**Search over biaxial strain in its plane for a wanted band gap of Bi4Te3Se3 (single layer)**

The band gap of Bi4Te3Se3 (single layer) is to reach 0.86 eV within 0.01 eV. The biaxial strain in its plane needed is found by calculations with PBE in GPAW 26.7.0. Of all settings, only 0, +0.75, +1.5 and +2.25 % can be used for runs.

First run at +2.25 % gives 0.66 eV. With the value from the extreme setting too low, the search moves inward to +0.75 %, which gives 0.79 eV. By a straight line through the last two runs, the target lies at about -0.06 %. Run at 0 %, the nearest available: 0.86 eV. That matches 0.86 eV within tolerance, and the search stops here, after three runs.